The task is to find, among 9 single layers, one whose ionisation energy is 5.03 eV within 0.05 eV. The ionisation energy comes from PBE+SOC calculations in VASP, run for one candidate at a time. Before these calculations, the structures had been relaxed with PBE.

The band gap of each candidate is already known from earlier calculations:

| candidate | band gap (eV) |
|---|---|
| GeTe | 0.8 |
| WMoSe4 | 1.3 |
| GeSe | 1.1 |
| GeSnO2 | 2.3 |
| GeO2 | 3.0 |
| GeSe2 | 0.6 |
| GeS2 | 1.4 |
| WMoTe4 | 0.9 |
| GeS | 1.7 |

Earlier results for single layers show that those with a larger band gap mostly have a higher ionisation energy. That guides the choice of the next candidate. Starting with GeSe2, the calculated ionisation energy is 4.93 eV. The result is below the target, so I moved to a crystal with a larger band gap, namely GeTe at 0.8 eV. It gives 4.19 eV. Against the rule of thumb, GeTe took the value further from the target. Clearly the band gap does not decide everything, and the search continues. Since the value falls short, a candidate with a larger band gap comes next. That is WMoSe4 (1.3 eV), which gives 5.05 eV. With this result inside the tolerance, the search is complete after three runs.